### Target in-plane stress of Hf3Nb3CrN7 (Cm): determination of the required biaxial strain in the (010) plane

At which biaxial strain in the (010) plane does the in-plane stress of Hf3Nb3CrN7 (Cm) come to −3.9 GPa, within 0.8 GPa? This is answered by LDA calculations carried out in VASP 6.6.1. Only -1.5, -0.75, +0.75 and +1.5 % are supported as settings for new runs.

The first run, at −1.5 %, gives −8.8 GPa. It is known that more stretching needs more tensile stress. With the current value too low, +0.75 % was therefore chosen next, and 3.9 GPa was obtained. A linear estimate from the last two runs puts the target near −0.63 %. At −0.75 %, the closest setting available, −4.2 GPa is obtained. The target of −3.9 GPa is thus met within the tolerance, and the search is concluded after three runs.